Finding a target minimum direct gap among crystals of four elements

Which of 10 crystals of four elements has a minimum direct gap of 1.4 eV, within 0.2 eV? We calculate the minimum direct gap for one candidate at a time with HSE06 in VASP 6.6.1. The crystal structures come from a prior relaxation with PBE. Below, each candidate appears with its known mean atomic mass.

| candidate | mean atomic mass (u) |
|---|---|
| ScAlBi2O6 (R3) | 58.59 |
| ScNbGe2O6 (Amm2) | 37.91 |
| Cs2Sn2Br3Cl3 (P-4m2) | 84.93 |
| ScAlGaN3 (Imm2) | 30.61 |
| Zn3Hg5SeS7 (P3m1) | 93.91 |
| K3NaLi4S4 (P-43m) | 24.69 |
| Ba2SrTi3O9 (P3m1) | 43.32 |
| Zr3SiGe2O12 (P2) | 35.50 |
| Sr2MgB2O6 (C2/m) | 28.83 |
| AlCo4CuSe8 (F-43m) | 68.43 |

The choice follows a trend in earlier results for crystals of four elements: where the mean atomic mass is higher, the minimum direct gap is mostly smaller. The first candidate is Zr3SiGe2O12, with a minimum direct gap of 6.2 eV. Since the value is too high, the next choice is Zn3Hg5SeS7, with a higher mean atomic mass of 93.91 u. The calculation returns 0.4 eV. Joining the last two results by a straight line gives a mean atomic mass of roughly 83.84 u. We take Cs2Sn2Br3Cl3 (84.93 u), the nearest candidate left, and obtain 1.5 eV. The search therefore ends with this crystal as the one sought.